Mean nearest-neighbour distance of ZnSiN2 (P3m1) as a function of biaxial strain in the (0001) plane

At which biaxial strain in the (0001) plane does the mean nearest-neighbour distance of ZnSiN2 (P3m1) reach 1.802 Å, within 0.002 Å? PBEsol calculations in VASP 6.6.1 are used to find out. Calculations are available only at 0, +1.2, +2.4 and +3.6 %.

The search begins at +2.4 %, with a result of 1.797 Å.

The search moves to +3.6 %, because the value is too low and stretching a crystal usually moves its atoms apart. The result there is 1.805 Å. No available setting reaches the target of 1.802 Å within the tolerance. The target lies between the results at the neighbouring settings +2.4 % and +3.6 %, but neither is close enough. The closest is +3.6 %, with 1.805 Å. A straight line between the two results reaches 1.802 Å at about +3.2 %.